# Screening of crystals that contain bismuth for a given density

Candidates are taken from 10 crystals that contain bismuth and calculated one by one with GPAW 26.7.0 at the PBEsol level, until one has a density within 0.2 g/cm³ of 10.0 g/cm³. The candidates and their known mean atomic mass:

```
candidate	mean atomic mass (u)
PtBi2 (CdI2 type)	204
AuBiTe4 (P2/m)	153
Li3Bi (Fm-3m)	57
TiBiO3 (R3m)	61
Li2InBiS4 (C2/m)	58
NaBiSe2 (R-3m)	97
Li3Al2Bi2 (C2/m)	70
MnRu2BiO6 (R3)	56
SrBi3 (Cu3Au type)	179
AgBi2S3Br (P2_1/m)	100
```

Among crystals that contain bismuth, a higher mean atomic mass has mostly gone with a higher density in earlier results, and the search uses this. The search starts with Li2InBiS4, which gives 4.9 g/cm³. The value is too low. SrBi3, whose mean atomic mass is higher at 179 u, is calculated next and gives 9.6 g/cm³. Fitting a straight line to the last two points gives a mean atomic mass of about 189 u. PtBi2, at 204 u, is the nearest match left. It yields 12.9 g/cm³. Status: no match. Expected mean atomic mass range, from the results so far and the search rule: 179 u to 204 u. Untried candidates in that range: none. Closest result: SrBi3, with 9.6 g/cm³.